### Finding the strain along [001] under uniaxial stress that gives Ga4SbAs3 (Cm) a target volume per atom

For Ga4SbAs3 (Cm), the volume per atom should come to 24.00 Å³, within 0.04 Å³. Calculations with PBEsol in the unnamed code determine the strain along [001] under uniaxial stress needed. Calculations are available only at the following settings: -1.5, 0, +1.5 and +3 %.

At +1.5 %, the result is 24.28 Å³.

The value so far is too high. Since stretching a crystal usually gives it more volume, the next run moves to 0 %, which gives 24.08 Å³.

Moving further in the same direction, to -1.5 %, gives 23.90 Å³.

Neither -1.5 % nor 0 % gives a result within the tolerance, although the target of 24.00 Å³ falls between them and no setting lies in between. Of the two, 0 % comes closer, with 24.08 Å³. A straight line through both results meets the target at roughly -0.7 %.